I want the biaxial strain in the (100) plane at which the volume per atom of Hf2GeO6 (C222) reaches 22.023 Å³, within 0.020 Å³. I calculate it with CHGNet 0.3.0 in the chgnet package. Runs are possible at -2, -1, 0, +1 and +2 % only.

First run, at 0 %: 21.926 Å³.

The value so far is too low. Since stretching a crystal usually gives it more volume, I moved to +1 %, which gave 22.010 Å³.

That is within the tolerance, so I stop here.